Identifying, among crystals that contain cadmium, a crystal with a specified mean nearest-neighbour distance

To find a crystal with a mean nearest-neighbour distance of 1.832 Å, within 0.040 Å, among 10 crystals that contain cadmium, the candidates are calculated successively with AM05 in Quantum ESPRESSO 7.5. The table below gives the mean atomic mass of every candidate, which is known in advance.

| candidate | mean atomic mass (u) |
|---|---|
| MgCdTe2 (P-4m2) | 98.0 |
| CdTe (zinc blende) | 120.0 |
| CdO (rock salt) | 64.2 |
| ZnCdGe2O6 (R3) | 41.9 |
| CaCdPd2 (Heusler) | 91.3 |
| ZnCdSn2O6 (R3) | 51.1 |
| RbKCd2F6 (Fm-3m) | 46.3 |
| ZnCdSi2O6 (R3) | 33.0 |
| CdSe (wurtzite) | 95.7 |
| Cd2HgTe3 (I-4m2) | 134.7 |

In earlier results for crystals that contain cadmium, the mean atomic mass and the mean nearest-neighbour distance mostly rise together, those with a higher mean atomic mass having a larger mean nearest-neighbour distance. This serves as a guide to the choice.

The search begins with CdO, whose mean nearest-neighbour distance is calculated to be 2.358 Å.

Since the value exceeds the target, the next candidate should have a lower mean atomic mass. The choice falls on ZnCdSi2O6 (33.0 u), which gives 1.842 Å.

Accordingly, this is the crystal that was looked for, and no further candidates need be examined.